For Ba2ZrPbO6 (Fm-3m), the strain along [111] under uniaxial stress is varied until the transverse strain reaches 0.14 %, within 0.03 %. Each value comes from MS0 in VASP 6.6.1. Runs are restricted to -1, -0.5, +0.5 and +1 %, and no other settings can be requested.

The search begins at +0.5 %, with a result of -0.14 %.

So far the result is too low. It is known that a crystal that is stretched in one direction usually shrinks across it, so -0.5 % is the next setting to try. It gives 0.14 %.

The result lies within the tolerance, and the search ends after two runs.